# Matching a set maximum zone-centre phonon frequency without LO shift within crystals of space group Cm

Using LDA in CP2K 2026.2, the maximum zone-centre phonon frequency without LO shift is calculated candidate by candidate until one of the 11 crystals of space group Cm comes within 10.0 cm⁻¹ of 363.2 cm⁻¹.

Listed below is the bulk modulus of the candidates, as found in earlier calculations.

```
candidate   bulk modulus (GPa)
Sn3Se4S2                  38.6
Si6GeSn5                  58.0
Ga3InAsN3                130.3
Ge2SnS3                   49.2
Si4GeSn3                  65.9
Ga3InSb3As                56.0
Hg4Se3S                   58.2
Al4SbAs3                  68.7
Al2InSb2As                57.4
Al2GaSb2As                61.5
Sb4TeSe5                  44.0
```

The choice of candidates follows a pattern seen in earlier results for crystals of space group Cm: a higher bulk modulus mostly comes with a higher maximum zone-centre phonon frequency without LO shift.

1. Starting with Sb4TeSe5, the calculation gives 200.3 cm⁻¹.
2. With the result too low, Al4SbAs3 follows, having a higher bulk modulus of 68.7 GPa. It gives 368.1 cm⁻¹.

This crystal is the one that was looked for, found after two runs.